The goal is a mean nearest-neighbour distance of 2.2831 Å, within 0.0200 Å, among 9 crystals that contain scandium. The candidates are calculated one by one with PET-OMat-S in UPET.

Below, each candidate is shown with its mean atomic mass, known beforehand.

```
candidate          mean atomic mass (u)
YScAlN3 (Pmmm)                       34
ScTiN2 (P4mm)                        30
YScAl4N6 (Cm)                        27
YScSi2O7 (C2)                        27
ScAl2RuO6 (R3)                       30
ScIn2N3 (Immm)                       53
ScPd7As2 (I4/mmm)                    94
ScAlIn2N4 (C2)                       45
ScZnAlO4 (R3m)                       29
```

The choice is guided by a pattern seen in earlier results for crystals that contain scandium: a higher mean atomic mass mostly comes with a larger mean nearest-neighbour distance.

1. For ScPd7As2, the first candidate, the calculation yields 2.5955 Å.
2. Because the result is too high, we choose ScIn2N3 next, whose mean atomic mass of 53 u is lower. Its value is 2.2969 Å.

That matches the target of 2.2831 Å closely enough, and this crystal is the one the search was after.